This page records a search for the biaxial strain in the (0001) plane at which the volume per atom of SiC5 (P3m1) comes to 7.100 Å³, with a tolerance of 0.020 Å³. All runs use PET-OMat-S in UPET. Only the settings -1.5, -0.75, 0, +0.75 and +1.5 % are available for runs.

At 0 %, the first value obtained is 7.291 Å³. The current value is too high. It is known that stretching a crystal usually gives it more volume, so -0.75 % is the sensible next step. The run at -0.75 % gives 7.195 Å³. A straight line through the last two runs reaches the target at about -1.49 %. The nearest available setting is -1.5 %, which gives 7.102 Å³. This meets the target of 7.100 Å³ within the tolerance, so no further runs are needed.

The table below lists every run described above, in the order they were carried out.

```
strain (%),volume per atom (Å³)
0,7.291
-0.75,7.195
-1.5,7.102
```